### Worked exercise: finding the biaxial strain in the (001) plane that gives ZnS (zinc blende) a chosen band gap

Problem: at which biaxial strain in the (001) plane does the band gap of ZnS (zinc blende) reach 3.314 eV, within 0.010 eV? We answer this with calculations using G0W0@PBEsol in VASP. The crystal structures were relaxed beforehand with PBEsol. The allowed settings are -1, -0.5, 0, +0.5 and +1 %, and no others.

Start with a run at 0 %. This gives 3.337 eV. We are above the target. To find the direction, we make a second run at +0.5 %. It yields 3.289 eV. Look at the neighbouring settings 0 % and +0.5 %. Their results bracket 3.314 eV. Both miss the tolerance. The best available choice is 0 %, at 3.337 eV. Interpolating linearly gives an estimate of about +0.24 %.